For In (bcc), the share of In replaced by Sn giving a density of 7.493 g/cm³ within 0.010 g/cm³ is located with PBEsol calculations in VASP. Runs are restricted to 0, 25, 50 and 100 %, and no other settings can be used.

A first run is made at 0 %, giving 7.359 g/cm³. The opening run at the outermost setting gave too low a value. The search was accordingly continued on the only side left, with 50 %, for which 7.495 g/cm³ was obtained. The target of 7.493 g/cm³ is thus met within the tolerance, and the search is concluded after two runs.